At which biaxial strain in the (001) plane does the volume per atom of Pb2SeS (P4/nmm) come to 28.5 Å³, within a tolerance of 0.1 Å³? To answer this, a series of PET-MAD-S 1.6 calculations was run in UPET. Calculations are available only at -1.5, -0.75, 0, +0.75 and +1.5 %, so the answer can be given only in terms of these settings.

At 0 %, the initial run produces 28.2 Å³.

The present value is too low. Given that stretching a crystal usually gives it more volume, the appropriate step is towards +0.75 %, and the run at that setting returned 28.5 Å³.

With this value inside the tolerance, the search is complete, having taken two runs in total.